Finding the biaxial strain in the (001) plane that gives Mg2ZnCdO4 (Amm2) a chosen density

Let me now determine at which biaxial strain in the (001) plane the density of Mg2ZnCdO4 (Amm2) equals 4.480 g/cm³ to within 0.010 g/cm³. I calculate it with PET-OMAD-S, running UPET. Keep in mind that the only settings I am able to compute are -2.4, -1.2, 0, +1.2 and +2.4 %.

To start, I take −2.4 % and get 4.591 g/cm³. The value so far is too high. Since stretching a crystal usually lowers its density, I move to −1.2 %, which gives 4.533 g/cm³. From a straight line through the two latest points I estimate about −0.1 %. So I run at 0 %, the nearest setting available, and find 4.478 g/cm³. This is near enough to 4.480 g/cm³, and the search is finished.

All the runs I went through are set out below in the order in which they were done.

| strain (%) | density (g/cm³) |
|---|---|
| −2.4 | 4.591 |
| −1.2 | 4.533 |
| 0 | 4.478 |